## Finding a crystal with a set minimum direct gap among films that contain nitrogen

The task is to find which of 13 films that contain nitrogen has a minimum direct gap of 1.486 eV, within 0.090 eV. The minimum direct gap is calculated for one candidate at a time, with PBEsol in the unnamed code.

The mean nearest-neighbour distance of each candidate is known from earlier calculations. The table lists these values.

```json
[
  {"candidate": "Al2GaInN4(100)", "crystal structure": "I-4", "film": "9.1 Å", "mean nearest-neighbour distance (Å)": 1.8698},
  {"candidate": "Ga3AlN4(010)", "crystal structure": "Cm", "film": "4.7 Å", "mean nearest-neighbour distance (Å)": 1.8550},
  {"candidate": "Mg2SiSnN4(100)", "crystal structure": "I-4", "film": "11.8 Å", "mean nearest-neighbour distance (Å)": 1.8680},
  {"candidate": "In5P3N2(11-20)", "crystal structure": "R3m", "film": "7.8 Å", "mean nearest-neighbour distance (Å)": 2.2741},
  {"candidate": "Al4PN3(11-20)", "crystal structure": "P3m1", "film": "4.9 Å", "mean nearest-neighbour distance (Å)": 1.8961},
  {"candidate": "Sc2GaInN4(010)", "crystal structure": "P2_1/m", "film": "6.3 Å", "mean nearest-neighbour distance (Å)": 2.0086},
  {"candidate": "Si3N4(0001)", "crystal structure": "P6_3/m", "film": "7.3 Å", "mean nearest-neighbour distance (Å)": 1.6798},
  {"candidate": "ZnCN2(110)", "crystal structure": "I-42d", "film": "9.3 Å", "mean nearest-neighbour distance (Å)": 1.3963},
  {"candidate": "MgZn2N2(11-20)", "crystal structure": "P-3m1", "film": "9.9 Å", "mean nearest-neighbour distance (Å)": 1.9292},
  {"candidate": "Hf2CN4(10-11)", "crystal structure": "P-3m1", "film": "11.3 Å", "mean nearest-neighbour distance (Å)": 1.7096},
  {"candidate": "ScAlIn2N4(010)", "crystal structure": "–", "film": "8 Å, N at the surface", "mean nearest-neighbour distance (Å)": 1.9677},
  {"candidate": "YScInN3(11-20)", "crystal structure": "P3m1", "film": "5.0 Å", "mean nearest-neighbour distance (Å)": 2.1343},
  {"candidate": "AlGa3In2N6(10-10)", "crystal structure": "P31m", "film": "4.9 Å", "mean nearest-neighbour distance (Å)": 1.9105}
]
```

Among films that contain nitrogen, a larger mean nearest-neighbour distance mostly goes with a smaller minimum direct gap. The search uses this to pick candidates. The first run is for ScAlIn2N4(010). It gives 1.202 eV. This result is too low. A crystal with a smaller mean nearest-neighbour distance is therefore next. This is AlGa3In2N6(10-10), with a mean nearest-neighbour distance of 1.9105 Å. It gives 0.735 eV. Contrary to the rule of thumb, AlGa3In2N6(10-10) moved the result away from the target. Other factors besides the mean nearest-neighbour distance play a part. The search goes on from here. As the result falls short of the target, the next candidate has a smaller mean nearest-neighbour distance. This is Hf2CN4(10-11), at 1.7096 Å, which gives 2.794 eV. The straight line through the last two results points to a mean nearest-neighbour distance of about 1.8372 Å. The next candidate is Ga3AlN4(010), at 1.8550 Å. Its value is 1.471 eV. This value is close enough to the target. No further crystal is checked.